Finding the pressure that gives Bi4Te4SeS (C2/m) a target density

We want to find the pressure at which Bi4Te4SeS (C2/m) has a density of 8.7 g/cm³, to within 0.1 g/cm³, using PBE+D3(BJ) in VASP 6.6.1. Runs are only possible at the following settings: 0, 2, 4, 6 and 8 GPa.

At 4 GPa, the first calculation yields 8.4 g/cm³. Our current value is too low. Physics points the way here: pressure raises the density. Following that, we moved to 6 GPa and obtained 8.7 g/cm³. This lies within the tolerance of the target, so the search ends here, after two runs.